# The volume per atom of Li2Ag4O3 (P-3m1) as a function of pressure

Our task is to find the pressure that brings the volume per atom of Li2Ag4O3 (P-3m1) to 12.016 Å³, within 0.050 Å³. Each trial is a calculation with PBEsol, run in SIESTA 5.4.2. Only a fixed set of settings can be run: 0, 2, 4, 6 and 8 GPa.

A first calculation at 0 GPa gives 12.576 Å³. Here the result is too high. Since pressure lowers the volume per atom, we can tell where to look rather than guess. The next run uses 2 GPa, and it yields 12.257 Å³. From the last two points, a straight line predicts the target at roughly 3.5 GPa. At 4 GPa, the nearest available setting, we get 11.987 Å³. We are now within the tolerance, and the search is complete.